**Which of the crystals of space group C2/c has the wanted volume per atom: work so far**

This search covers 15 crystals of space group C2/c. The aim is a volume per atom of 41.22 Å³, with a tolerance of 2.00 Å³, and the volume per atom is computed with PBE in the unnamed plane-wave code for one candidate at a time. To guide the choice, the table gives the mean atomic mass of every candidate, which we already have.

| candidate | mean atomic mass (u) |
|---|---|
| Ca5Ge2N6 | 33 |
| FeO | 36 |
| NaH3 | 7 |
| Ga | 70 |
| Ge | 73 |
| As | 75 |
| Br | 80 |
| Ba | 137 |
| CdS2 | 59 |
| ZnSiP2 | 39 |
| NbC2 | 39 |
| B2As | 32 |
| CsCuS2 | 65 |
| AlRu | 64 |
| Rb | 85 |

Among crystals of space group C2/c, a higher mean atomic mass has mostly gone together with a larger volume per atom in earlier results. That trend helps decide which candidate to try next. A first run for As yields 22.55 Å³. That is too low, so the next candidate should have a higher mean atomic mass. We chose Rb, whose mean atomic mass is 85 u, and it gives 92.81 Å³. From a linear estimate through the last two points, the target corresponds to a mean atomic mass near 78 u. The closest candidate left is Br, at 80 u, which yields 40.47 Å³. This crystal meets the target within the tolerance, so no further candidates were needed after three runs.